This search looks for the biaxial strain in the (0001) plane that brings the density of AlInSbP (R3m) to 4.282 g/cm³ (tolerance 0.010 g/cm³). Calculations use SevenNet-l3i5 in SevenNet. The available settings are limited to -2, -1, 0, +1 and +2 %, and the answer must be sought among these.

The first run, at +2 %, gives 4.168 g/cm³. The value so far is too low. Since stretching a crystal usually lowers its density, the next run uses 0 %, which gives 4.289 g/cm³. That matches 4.282 g/cm³ within the tolerance. Search finished.